**Finding the thickness of a film with (11-20) faces that gives GaAlAs2 (R3m) a chosen ionisation energy**

Here the ionisation energy of GaAlAs2 (R3m) should come out at 5.143 eV, within 0.004 eV. The unknown is the thickness of a film with (11-20) faces. We search for it with PBEsol runs in VASP. Only a fixed set of settings is allowed: 4, 8, 12.1 and 16.1 Å.

We start at 16.1 Å. The result is 5.130 eV. Starting at an extreme setting gave a value that was too low. Only one direction is now open. The next run uses 8 Å and returns 5.188 eV. The results at 8 Å and 16.1 Å bracket the target. We try 12.1 Å, which lies between them, and get 5.141 eV. That is close enough to 5.143 eV. The search stops after three runs.